Which biaxial strain in the (0001) plane gives Ni3Sb (P6_3/mmc) a density of 9.881 g/cm³, within 0.008 g/cm³? Runs with PET-OMAD-S in UPET 0.3.1 settle this. The available settings are 0, +0.5, +1 and +1.5 %. Runs cannot be performed anywhere else.

Run 1 at 0 %: 9.935 g/cm³. The current result is too high. Given that stretching a crystal usually lowers its density, +1 % is the sensible next choice, and it yields 9.828 g/cm³.

A straight line through the last two runs reaches the target at about +0.50 %. The nearest available setting is +0.5 %, which gives 9.881 g/cm³. That is close enough to the target, so we stop here.